## Target volume per atom within crystals of three elements

Among 11 crystals of three elements, one with a volume per atom of 11.7 Å³ within 0.7 Å³ is sought. PBEsol calculations in VASP, one candidate at a time. The candidates with their known mean atomic mass:

```
candidate  structure  mean atomic mass (u)
NbVN2          P-62m                    43
AlAuTe2        I-42d                   120
Zr3Ge3N8          C2                    43
AuAsS           Pnma                   101
MnInPd2      Heusler                    96
TiNbMo2         Imm2                    83
W4GeC3         P-43m                   106
LiMoS2          R-3m                    42
Sc4InN5       I4/mmm                    36
Mg2HgSe3        Imm2                    81
Sc3AlN4       P2_1/m                    27
```

The search is guided by earlier results for crystals of three elements: where the mean atomic mass is higher, the volume per atom is mostly larger as well. Candidate 1 is Mg2HgSe3, with a volume per atom of 27.0 Å³. The value is above the target, so the next candidate has a lower mean atomic mass. This is Sc3AlN4 (27 u), which gives 10.5 Å³. Linear estimate for mean atomic mass: about 31 u. Next Sc4InN5, the nearest remaining at 36 u: 11.5 Å³. Match found after three runs: this crystal meets 11.7 Å³ within tolerance.